### Volume per atom of MgNi3C (Pm-3m) as a function of pressure

For MgNi3C (Pm-3m), the pressure is sought that gives a volume per atom of 10.18 Å³ to within 0.03 Å³. Each setting is evaluated with LDA in VASP. Runs can be carried out at 0, 3, 6 and 12 GPa, and at no other settings.

The search begins at 0 GPa, where the result is 10.45 Å³. As the result is too high and pressure lowers the volume per atom, the search moves to 3 GPa. That run gives 10.31 Å³. The last two runs, joined by a straight line, point to roughly 5.8 GPa. Since 6 GPa is the nearest setting available, it is calculated next and gives 10.17 Å³. The result is close enough to the target value of 10.18 Å³, so the search ends after three runs.